Using revTPSS in VASP, we calculate the minimum direct gap of 9 crystals of space group Pm one after the other until one reaches 1.196 eV within 0.100 eV. The geometries rest on PBEsol, with which we relax each crystal before the calculations reported here. The following table lists the mean atomic mass of each candidate, which is known beforehand.

| candidate | mean atomic mass (u) |
|---|---|
| BaSrTi2O6 | 41.67 |
| MgZnCd2O4 | 47.31 |
| K2TaNbO6 | 44.80 |
| Pb4Te3S | 155.46 |
| AlGaIn2As4 | 78.25 |
| AlGaIn2P4 | 56.28 |
| ScAl2GaN4 | 28.08 |
| YAlGa2N4 | 38.92 |
| Zr3HfO8 | 48.35 |

The choice of the next candidate follows a trend seen in earlier results for crystals of space group Pm: a higher mean atomic mass mostly comes with a smaller minimum direct gap.

1. The search starts with ScAl2GaN4. Its minimum direct gap is 3.168 eV.
2. Too high a value calls for a higher mean atomic mass. With 78.25 u, AlGaIn2As4 fits, and its calculation yields 0.447 eV.
3. From a linear estimate through the last two points, the target requires a mean atomic mass near 64.44 u. The nearest remaining candidate is AlGaIn2P4, at 56.28 u, which gives 1.312 eV.

This search does not reach its target of 1.196 eV. After three runs, the results and the guiding rule confine the mean atomic mass of the wanted crystal to values between 56.28 u and 78.25 u, a range that no untried candidate occupies. The value nearest to it is 1.312 eV, obtained for AlGaIn2P4.